**Crystals that contain phosphorus with a target maximum zone-centre phonon frequency without LO shift: a computational search**

To identify which of 9 crystals that contain phosphorus has a maximum zone-centre phonon frequency without LO shift of 712 cm⁻¹ within 10 cm⁻¹, we compute the maximum zone-centre phonon frequency without LO shift of individual candidates sequentially with PET-OMAD-S in UPET. The mean nearest-neighbour distance of each candidate, known from earlier calculations, is listed below.

```
candidate,structure,mean nearest-neighbour distance (Å)
CdPbSbP,R3m,2.6409
Al2AsP,Pmn2_1,2.3885
In2BSb2P,I-4m2,2.4508
B2PN,Pmn2_1,1.6720
InBAsP,R3m,2.1545
Al2GaInBP5,R3m,2.2658
Al3GaAs3P,R3m,2.4194
Al3In3As5P,P3m1,2.4906
In2BP3,P3m1,2.2576
```

Within crystals that contain phosphorus, a larger mean nearest-neighbour distance has mostly been found together with a lower maximum zone-centre phonon frequency without LO shift in previous results, and this observation informs which candidate is examined next.

We begin with In2BSb2P, for which the maximum zone-centre phonon frequency without LO shift comes out as 481 cm⁻¹. The result being too low, the search proceeds to InBAsP, whose mean nearest-neighbour distance of 2.1545 Å is smaller. It returns 791 cm⁻¹. A linear estimate places the target at a mean nearest-neighbour distance of about 2.2300 Å. Among the candidates still available, In2BP3 (2.2576 Å) lies nearest and returns 705 cm⁻¹. Its result meets the target of 712 cm⁻¹, so this is the crystal that was looked for.